# Identifying a crystal with the required minimum direct gap among crystals that contain phosphorus

This section describes a search among 12 crystals that contain phosphorus for one whose minimum direct gap equals 1.65 eV, within 0.08 eV. Each candidate is calculated individually with PW91 in Elk 10.4.9. The atomic positions and cell parameters were fixed at the result of a preceding relaxation with PBEsol. The mean atomic mass is already known for each candidate and is listed in the following table.

```
candidate          mean atomic mass (u)
Al3As2P (P3m1)                       44
AlBP2 (P3m1)                         25
CaCd2P2 (P-3m1)                      65
GaP (wurtzite)                       50
GaP (zinc blende)                    50
AlInP2 (P3m1)                        51
GaAlP2 (P3m1)                        40
Al3SbAsP (P3m1)                      51
Na3P (P6_3/mmc)                      25
SrZn2P2 (P-3m1)                      56
BP (zinc blende)                     21
BP (wurtzite)                        21
```

Earlier results for crystals that contain phosphorus show that those with a higher mean atomic mass mostly have a smaller minimum direct gap. This relation is used to guide the choice of candidates.

Starting with Al3SbAsP, the result obtained is 0.69 eV.

The value lies below the target. The search therefore moves to GaAlP2, whose mean atomic mass of 40 u is lower, and obtains 1.62 eV.

This crystal is therefore the one sought, and the search ends after two runs.